Finding the strain along [001] under uniaxial stress that gives BaZrO3 (cubic perovskite) a target uniaxial stress

The task is to find the strain along [001] under uniaxial stress that gives BaZrO3 (cubic perovskite) a uniaxial stress of 2.298 GPa, to within 0.600 GPa. The runs use r2SCAN in the unnamed plane-wave code. Calculations are available only at the following settings: -2, -1, +1 and +2 %.

At -1 %, the result is -2.968 GPa. The value so far is too low. Since more stretching needs more tensile stress, the next run moves to +1 %, which gives 2.691 GPa.

With this value inside the tolerance, no further runs are needed. An interpolation between the runs gives about +0.86 % for exactly 2.298 GPa.